### Search among crystals with the zinc-blende structure for a set volume per atom

The aim is to find, among 12 crystals with the zinc-blende structure, one with a volume per atom of 14.116 Å³ to within 1.000 Å³. Each candidate is calculated in turn with PET-OMat-S in UPET. The mean atomic masses of the candidates, known in advance, are:

| candidate | mean atomic mass (u) |
|---|---|
| BeTe | 68.3 |
| BeS | 20.5 |
| ZnS | 48.7 |
| CuBr | 71.7 |
| BN | 12.4 |
| NiSb | 90.2 |
| BeSe | 44.0 |
| BeO | 12.5 |
| AgBr | 93.9 |
| AgI | 117.4 |
| TaC | 96.5 |
| GaBi | 139.4 |

Among crystals with the zinc-blende structure, a higher mean atomic mass has mostly gone with a larger volume per atom in earlier results, and the search uses this as a guide. The calculation for BeSe, the first candidate, yields a volume per atom of 17.369 Å³. This is too high, so the next candidate has a lower mean atomic mass: BeO, with 12.5 u. It gives 7.063 Å³. A straight line through the last two results puts the target at a mean atomic mass of about 34.1 u. Of the remaining candidates, BeS comes nearest (20.5 u), and it gives 14.503 Å³. This crystal falls within the tolerance and is therefore the match. The search took three runs.